Question: which pressure gives SnSiO4 (Pmmm) a density of 5.89 g/cm³, within 0.02 g/cm³? It is answered by runs with PET-OMAD-S in UPET 0.3.1. The setting must be one of 0, 5, 10 and 20 GPa, as no other runs are possible.

The first run, at 0 GPa, gives 5.76 g/cm³. Known from physics: pressure raises the density. With the current value too low, the search moves to 10 GPa and obtains 6.00 g/cm³. By a linear estimate from the last two runs, the target lies near 5.4 GPa. The closest setting available, 5 GPa, gives 5.89 g/cm³. The search therefore ends here, after three runs, with a result close enough to 5.89 g/cm³.